Which of 11 single layers that contain iodine has an electron affinity of 4.867 eV, within 0.070 eV? Candidates are calculated one by one with r2SCAN+rVV10 in VASP 6.6.1. Geometries were taken from PBE+D3(BJ) relaxations done before these calculations. Known from earlier calculations, the band gap values of the candidates are as follows.

```
candidate  band gap (eV)
Sb2S2IBr             2.1
SbAsI6               2.3
CrI2                 0.5
AgI                  2.4
Li4I2O               5.2
PbI2                 3.0
BiI3                 2.9
NbIBrO               1.1
InAgI4               1.0
AuI                  1.9
SnPbI6               1.0
```

Among single layers that contain iodine, those with a larger band gap mostly have a smaller electron affinity, according to earlier results. The choice follows that.

1. A first run on Sb2S2IBr returns an electron affinity of 3.794 eV.
2. Too low. A crystal with a smaller band gap comes next: InAgI4, at 1.0 eV. It gives 4.822 eV.

Done in two runs: this crystal is the one that was looked for.